At which biaxial strain in the (010) plane does the density of Si3Ge3N8 (C2) come to 4.625 g/cm³, within a tolerance of 0.008 g/cm³? Calculations with PBEsol, carried out in Quantum ESPRESSO, are used to answer this. Runs were possible at -2, -1, 0, +1 and +2 % only, and the discussion below is confined to these settings.

As a starting point, the calculation at 0 % gives 4.708 g/cm³.

At +1 %, the calculation gives 4.666 g/cm³. This setting was selected because the preceding value was too high and because stretching a crystal usually lowers its density.

The straight line defined by the last two results crosses the target at roughly +2.0 %. The run at +2 %, the nearest setting, gives 4.625 g/cm³.

The result agrees with the target of 4.625 g/cm³ to within the tolerance, so no further runs are required.